The question is which biaxial strain in the (110) plane gives FeNi9Pt2 (P4/mmm) a density of 11.774 g/cm³, within 0.020 g/cm³. Runs at several settings with PBEsol in VASP answer it. For reference, the available settings are 0, +1, +2 and +3 %, and no others.

A first run is made at +3 %. The result is 11.455 g/cm³. So far the result is too low, and stretching a crystal usually lowers its density. The search therefore continues with +2 %, and the value becomes 11.615 g/cm³. A linear estimate based on the two most recent runs points to about +1.0 %. Running at the nearest setting, +1 %, gives 11.772 g/cm³. That is close enough to the target of 11.774 g/cm³, and the search stops here.